Candidate search for a given maximum atomic spin moment among crystals of space group Cmcm

The question is which of 12 crystals of space group Cmcm reaches a maximum atomic spin moment of 1.0 μB within 0.2 μB. Calculations with PBE+U in VASP 6.6.1 address one candidate at a time. For each candidate, the volume per atom is already available from earlier calculations. Values are listed below.

\begin{tabular}{lr}
\hline
candidate & volume per atom (Å³) \\
\hline
NaZrCoF7 & 14.1 \\
Li2VOF4 & 11.9 \\
NaCoPbO4 & 14.0 \\
SrLi2V2O7 & 10.7 \\
MnWO3F2 & 14.1 \\
CsKCrF5 & 19.0 \\
GdZn10Ru2 & 16.0 \\
Li4VO4 & 10.1 \\
VCrO3F & 10.8 \\
SrGdBrO2 & 22.6 \\
MnMoO3F2 & 13.8 \\
MnCrO3F2 & 13.3 \\
\hline
\end{tabular}

Guide for the choice: in earlier results on crystals of space group Cmcm, those with a larger volume per atom mostly had a larger maximum atomic spin moment. Starting with NaZrCoF7, the calculation gives 2.8 μB. Too high. Next is VCrO3F, with the smaller volume per atom of 10.8 Å³, giving 2.9 μB. For VCrO3F the result moved the wrong way. This shows that volume per atom alone does not determine the outcome. The search continues. A candidate with a smaller volume per atom should bring the value down. The next one is Li4VO4, whose volume per atom is 10.1 Å³, and it gives 1.0 μB. This crystal is the one sought. Search complete.